At what biaxial strain in its plane does the effective electron mass of GeSe (single layer) come to 0.21 mₑ, within a tolerance of 0.01 mₑ? This is settled by calculations at the r2SCAN level in VASP 6.6.1. All structures had been relaxed beforehand at the PBE level. Calculations are, however, available only at 0, +1.5, +3 and +6 %, so the answer must be drawn from these settings alone.

A first calculation at 0 % produces 0.18 mₑ. +1.5 % is taken next, because the first run, made at the outermost setting, returned a value that was too low and so left only one direction open. The value at +1.5 % is 0.20 mₑ. This falls within the tolerance, and the search concludes after two runs.